# Tuning the minimum direct gap of LiInTe2 (I-42d) by biaxial strain in the (001) plane

We search for the biaxial strain in the (001) plane that brings the minimum direct gap of LiInTe2 (I-42d) to 1.968 eV within 0.007 eV, using LAK in VASP. We take the crystal structures as relaxed with PBE and do not relax them again. Runs are available at 0, +1.5, +3 and +4.5 % and at no other setting.

Our first run uses 0 % and returns 2.065 eV. The opening run at the edge of the range returns a value above the target. That leaves settings on one side only, and +3 % comes next, with a result of 1.984 eV. The change points the right way but falls short. We go on to +4.5 % and obtain 1.948 eV. Between +3 % and +4.5 %, two adjacent settings, the result passes through 1.968 eV. Neither setting comes within the tolerance, and the search ends here. +3 % lies closest with 1.984 eV. A straight line through both results meets the target at about +3.7 %.